**Finding the biaxial strain in the (001) plane that gives ZrO2 (P4_2/nmc) a chosen mean nearest-neighbour distance**

The aim is to find the biaxial strain in the (001) plane that brings the mean nearest-neighbour distance of ZrO2 (P4_2/nmc) to 2.045 Å, to within 0.003 Å. Each run is a calculation with PBE in the unnamed code. Calculations are available only at -3, -1.5, 0, +1.5 and +3 %.

Starting at +3 %, the result is 2.106 Å. The value found up to this point is too high. Stretching a crystal usually moves its atoms apart, so the search moves to 0 %, where the result is 2.077 Å. On a straight line through the last two runs, the target falls at roughly -3.3 %. The next run is therefore at -3 %, which gives 2.047 Å. This meets the target of 2.045 Å within the tolerance, which ends the search.